**Finding the strain along [100] under uniaxial stress at which GaInTeSe (Fmmm) reaches a target volume per atom**

At which strain along [100] under uniaxial stress does the volume per atom of GaInTeSe (Fmmm) reach 29.72 Å³, within 0.03 Å³? Runs with PBE in VASP answer this. Only the settings 0, +1.2, +2.4 and +3.6 % are available for calculation, and no values in between can be run.

Starting at 0 %, the result is 29.37 Å³.

It is known that stretching a crystal usually gives it more volume. Because the current value is too low, the next run used +2.4 % and obtained 29.72 Å³.

That result is within the tolerance, and the search stops after two runs.